We search 12 crystals that contain zinc for an effective electron mass of 0.45 mₑ, within 0.01 mₑ, running PBE+D3 in SIESTA 5.4.2 for one candidate at a time. The table below lists the minimum direct gap for each candidate, taken from earlier calculations.

| candidate | structure | minimum direct gap (eV) |
|---|---|---|
| MgZnF4 | I4_1/amd | 4.6 |
| Zn2HgS3 | P6_3mc | 0.9 |
| CsLiZnF4 | P4/mmm | 5.0 |
| CaZn2P2 | P-3m1 | 1.2 |
| MgZnCd2Se4 | P222_1 | 1.3 |
| Zn2TeSe | P3m1 | 0.6 |
| MgZnCd2S4 | P222_1 | 2.0 |
| MgZnPF | P-6m2 | 0.3 |
| LiZnP | half-Heusler | 1.8 |
| Na2ZnSiO4 | C222_1 | 3.4 |
| MgZn2PbTe4 | P-4m2 | 1.6 |
| ZnGeN2 | Pna2_1 | 1.8 |

Earlier results for crystals that contain zinc point to a trend. A larger minimum direct gap mostly comes with a larger effective electron mass, so we pick candidates accordingly.

We start with ZnGeN2. Its effective electron mass comes out as 0.17 mₑ.

The result is below the target, which points to a crystal with a larger minimum direct gap. For CsLiZnF4, with a minimum direct gap of 5.0 eV, the value obtained is 0.53 mₑ.

The linear estimate from the last two results points to a minimum direct gap near 4.3 eV. The nearest remaining crystal is MgZnF4 (4.6 eV), which gives 0.45 mₑ.

That matches the target within the tolerance. This crystal is the one we were looking for.